We look for the pressure at which LuHfAlO5 (Amm2) has a volume per atom of 12.548 Å³, within 0.020 Å³. The runs use r2SCAN in VASP. Admissible settings: 0, 2, 4 and 6 GPa. No intermediate values can be computed.

Starting at 2 GPa gives 12.819 Å³. With the value too high, the next setting is chosen on the side indicated by physics: pressure lowers the volume per atom. This gives 6 GPa, with the result 12.543 Å³. The result lies within the tolerance, and the search stops here, after two runs. Interpolation places exactly 12.548 Å³ at roughly 5.93 GPa.